At which biaxial strain in the (001) plane does the c-axis product of resistivity and mean free path of YS (rock salt) reach 10.189 ×10⁻¹⁶ Ω m², within 0.030 ×10⁻¹⁶ Ω m²? We answer this with r2SCAN calculations in the unnamed plane-wave code. The available settings are -1.6, -0.8, +0.8 and +1.6 %. Runs at any other setting are not possible.

Our first calculation is at +1.6 %. It yields 9.755 ×10⁻¹⁶ Ω m².

The first run already sat at an end of the range and came out too low. So the search can only move in one direction. We try -0.8 % next. It gives 10.197 ×10⁻¹⁶ Ω m².

This meets the target. At -0.8 %, the value is 10.197 ×10⁻¹⁶ Ω m². The search took two runs.